Out of 13 crystals that contain fluorine, we want the one with a mean nearest-neighbour distance of 2.62 Å within 0.03 Å. The mean nearest-neighbour distance comes from LAK calculations in VASP, done candidate by candidate.

Each candidate's mean atomic mass is known in advance and given below.

```
candidate          structure  mean atomic mass (u)
RbKCrF6                F-43m                  32.3
Ba3Y2O5F2             I4/mmm                  59.0
RbCaF3      cubic perovskite                  36.5
CsPbF3      cubic perovskite                  79.4
Rb2CaMgF6              Fm-3m                  34.9
CsKSiF6                F-43m                  34.9
MgF2                  rutile                  20.8
BaHF            half-Heusler                  52.4
BaF2                fluorite                  58.4
LiF                rock salt                  13.0
Ba3Sc2O5F2            I4/mmm                  51.7
BaZnPF                P4/nmm                  63.2
Na2ClF                P4/mmm                  25.1
```

Among crystals that contain fluorine, a higher mean atomic mass mostly goes with a larger mean nearest-neighbour distance, according to earlier results. This tells us where to look first.

1. We start with Rb2CaMgF6, which gives 2.22 Å.
2. Too low. The next candidate is BaZnPF, with a higher mean atomic mass of 63.2 u, and it gives 2.58 Å.
3. That is too low, so next we take a crystal with a higher mean atomic mass: CsPbF3, whose mean atomic mass is 79.4 u. It gives 2.61 Å.

That is within the tolerance, so this is the crystal we were looking for.